This entry tracks the search for the thickness of a film with (100) faces that brings the work function of RuSn2 (I4/mcm) to 4.345 eV, within 0.002 eV, using PBEsol calculations in the unnamed code. The available runs cover 6.4, 9.5, 12.7 and 15.9 Å, and nothing in between or beyond.

At 12.7 Å, the first result is 4.349 eV. The target is lower than that, but one point isn't enough to know which way to go. A run at 6.4 Å gives 4.075 eV. The runs at 6.4 Å and 12.7 Å fall on either side of the target, so we pick 9.5 Å between them. The result is 4.344 eV. That result is within the tolerance, which ends the search.